We search 8 crystals that contain copper for one with an effective electron mass of 0.136 mₑ, within 0.010 mₑ. Each candidate is calculated separately with HSE06 in the unnamed code.

Earlier calculations give the band gap of each candidate. They are listed below.

| candidate | structure | band gap (eV) |
|---|---|---|
| In2Cu2SeS3 | C2 | 1.2 |
| Ga2CuPS2 | I-4m2 | 1.6 |
| Cu2SeC2SN2 | Pm | 3.3 |
| ZnCu2GeSe4 | I-4 | 1.2 |
| AlGaCu2O4 | P2/m | 3.0 |
| CdCuAgGeTe4 | I-4 | 0.6 |
| Cu2HgSiSe2S2 | Fmm2 | 1.4 |
| ZnAlCuSe3 | Cm | 1.7 |

Earlier results show a trend for crystals that contain copper. A larger band gap usually comes with a larger effective electron mass. We choose candidates with this in mind.

1. First candidate: AlGaCu2O4, with 0.554 mₑ.
2. This is too high, so we pick a crystal with a smaller band gap: CdCuAgGeTe4, at 0.6 eV. It gives 0.070 mₑ.
3. Below target. In2Cu2SeS3 has a larger band gap, 1.2 eV, and gives 0.133 mₑ.

That is the crystal we were after. The search ends.